I tried to identify which of 14 crystals of three elements has a band gap matching 4.54 eV within 0.40 eV. For this I ran GLLB-SC calculations in GPAW, one candidate at a time. The atomic positions and cell shapes come from a relaxation that I had done before with PBEsol. The candidates and their known mean atomic mass are given in the following table.

```
candidate         mean atomic mass (u)
ScAlO3 (R3m)                      24.0
Ga5SbAs4 (Cm)                     77.0
LiNbO3 (R3c)                      29.6
MgZn3O4 (Amm2)                    35.6
GeSeS (Cc)                        61.2
Ge3SnTe4 (Cm)                    105.9
Li6MgF8 (Fm-3m)                   14.5
Li2WO4 (spinel)                   37.4
Mg3CdF8 (C2/m)                    28.1
BaBeTe2 (R-3m)                   100.4
ZnSiO3 (Imm2)                     28.3
NaTaO3 (P4/mbm)                   50.4
ZnGa2Se4 (Ama2)                   74.4
CdAl2O4 (spinel)                  32.9
```

Among crystals of three elements, a higher mean atomic mass mostly goes with a smaller band gap, according to earlier results. This helped me decide which candidate to try. The first candidate I calculated was Ge3SnTe4, and its band gap came out as 0.50 eV. This was too low, so I chose a crystal with a lower mean atomic mass next: Ga5SbAs4, whose mean atomic mass is 77.0 u. It gave 0.47 eV. For Ga5SbAs4, the value went in the wrong direction, which shows that the mean atomic mass alone does not decide the result. I kept on with the search. To bring the result up, I went to NaTaO3, which has a lower mean atomic mass (50.4 u). Its result was 4.65 eV. So this is the crystal I was searching for, and I stopped at this point.